### Setting the mean nearest-neighbour distance of CaZrMn2Co2 (Imm2) by biaxial strain in the (001) plane

At which biaxial strain in the (001) plane does the mean nearest-neighbour distance of CaZrMn2Co2 (Imm2) come to 2.597 Å, within 0.002 Å? Calculations with SevenNet-l3i5 in SevenNet answer this. The set of permitted settings is -1, 0, +1 and +2 %. Runs outside this set are not possible.

The first run, at 0 %, gives 2.575 Å. The result is below the target. A second run at +1 % is needed to see which way to go, and it gives 2.564 Å. The last step went in the wrong direction. The next run is at -1 %, on the other side. It gives 2.596 Å. This meets the target. Final setting: -1 %. Final value: 2.596 Å. Runs used: three runs.

The table below lists every run described above, in order of execution.

```
strain (%)  mean nearest-neighbour distance (Å)
0                                         2.575
1                                         2.564
-1                                        2.596
```